I want to find which of 9 crystals of space group Immm that contain oxygen has a mean nearest-neighbour distance of 2.178 Å, within 0.020 Å. I calculate the mean nearest-neighbour distance one candidate at a time with rSCAN in VASP. The candidates and their mean atomic masses, which are already known:

```
candidate  mean atomic mass (u)
RbO                          51
Ag2PdO2                      71
Hf2SnO6                      64
Si2GeSnO8                    31
TiSi2GeO8                    25
Hf2TiO6                      56
CsO                          74
K2PdO2                       43
Li2PdO2                      30
```

In earlier results for crystals of space group Immm that contain oxygen, the mean atomic mass and the mean nearest-neighbour distance mostly rise together, with a higher mean atomic mass usually meaning a larger mean nearest-neighbour distance. This guides my choice.

1. The first run, on Hf2TiO6, gives 2.117 Å.
2. The value falls short, so the next candidate is Hf2SnO6, with the higher mean atomic mass of 64 u. I get 2.174 Å.

The result is close enough to 2.178 Å, which makes this the crystal I was after.